At which pressure does the volume per atom of HfSnSe4 (P4/mmm) reach 23.38 Å³, within 0.07 Å³? This is determined here through r2SCAN calculations in VASP. Calculations are available only at the following settings: 0, 1, 2 and 4 GPa.

At 0 GPa, the initial calculation yields 24.69 Å³. At this stage the result is too high. It is known that pressure lowers the volume per atom. The search therefore moves to 1 GPa, where the value is 24.33 Å³. On a linear estimate from the last two runs, about 3.6 GPa is required. The run at 4 GPa, closest to this, gives 23.37 Å³. With this result inside the tolerance, the search stops.